For Si3Ge7 (R3m), the biaxial strain in the (11-20) plane giving a mean nearest-neighbour distance of 2.4382 Å within 0.0007 Å is located with SevenNet-l3i5 calculations in SevenNet 0.13.0. Results can be obtained at -0.5, 0, +0.5 and +1 % and at no intermediate or additional settings.

A first run is made at -0.5 %, giving 2.4232 Å. It is known that stretching a crystal usually moves its atoms apart. With the current value too low, +0.5 % was therefore chosen next, and 2.4342 Å was obtained. From a straight line through the last two results, the target is expected at about +0.86 %. The run at +1 %, the nearest possible, gives 2.4381 Å. Since the target is reached within the tolerance, the search is complete.